# Finding the strain along a shortest lattice vector under uniaxial stress that gives Hf2Ti2TeSe3S4 (single layer) a target minimum direct gap

This search aims to find the strain along a shortest lattice vector under uniaxial stress at which Hf2Ti2TeSe3S4 (single layer) attains a minimum direct gap of 0.261 eV, to within 0.007 eV, using r2SCAN calculations in VASP. Only the settings -0.75, 0, +0.75 and +1.5 % were available for the calculations, and any answer must be drawn from them.

We begin at -0.75 %, which yields 0.172 eV. With the first run at a limit of the range and its value too low, the search could move in one direction only. It turned next to +0.75 %, and the result was 0.259 eV. This lies within the tolerance, so the search ends here.